The question is which of 13 films that contain sulfur has an electron affinity of 3.27 eV, to within 0.07 eV. The electron affinity is calculated for one candidate at a time with HSE06@PBE in GPAW 26.7.0. The crystal structures had been relaxed beforehand with PBE.

The band gap of each candidate is known from earlier calculations:

```
candidate,crystal structure,film,band gap (eV)
Zn3S2O(10-10),–,"10 Å, O at the surface",2.749
BaAg2S2(11-20),P-3m1,6.6 Å,2.139
LaLuS3(100),P2_1/m,6.9 Å,3.346
RbLuSO(11-20),R3m,5.5 Å,2.954
MgZnSeS(11-20),P3m1,10.1 Å,3.384
Ge3TeSeS(010),Cm,4.0 Å,1.524
SnSeS(110),Imma,8.1 Å,1.415
CdPbTeS(11-20),R3m,6.4 Å,2.485
Mg2Zn3SnSe3S3(10-10),P31m,18.1 Å,1.931
ZnCdHgS3(010),Cm,4.1 Å,2.859
SnPbSeS(11-20),R3m,4.3 Å,1.954
Y2SO2(11-20),P-3m1,7.6 Å,3.725
Ge2SnTe2S(010),Cm,8.4 Å,1.225
```

The choice is steered by earlier results for films that contain sulfur, in which band gap and electron affinity mostly move in opposite directions, a larger band gap going with a smaller electron affinity.

1. The calculation for Ge2SnTe2S(010), the first candidate, gives 3.81 eV.
2. As the result is above the target, the next candidate should have a larger band gap. Mg2Zn3SnSe3S3(10-10), at 1.931 eV, comes out at 3.27 eV.

This crystal meets the target of 3.27 eV, so no further candidates need checking.